# Finding the biaxial strain in the (001) plane at which ZrSi4GeN8 (I-4) reaches a set mean nearest-neighbour distance

Goal: a mean nearest-neighbour distance of 1.779 Å for ZrSi4GeN8 (I-4), within 0.001 Å, by adjusting the biaxial strain in the (001) plane. All runs use PBE in VASP. In this workflow I am limited to the settings -1.6, -0.8, 0, +0.8 and +1.6 %.

My first run is at 0 % and gives 1.777 Å. At this point the result was too low. It is known that stretching a crystal usually moves its atoms apart, so the next run used +1.6 % and gave 1.783 Å.

The straight line through the last two results crosses the target at about +0.53 %. At the nearest setting, +0.8 %, I get 1.780 Å. The search is complete after three runs, as the result falls within the tolerance.

I collect all of the runs in the following table, in the order in which they were made.

| strain (%) | mean nearest-neighbour distance (Å) |
|---|---|
| 0 | 1.777 |
| 1.6 | 1.783 |
| 0.8 | 1.780 |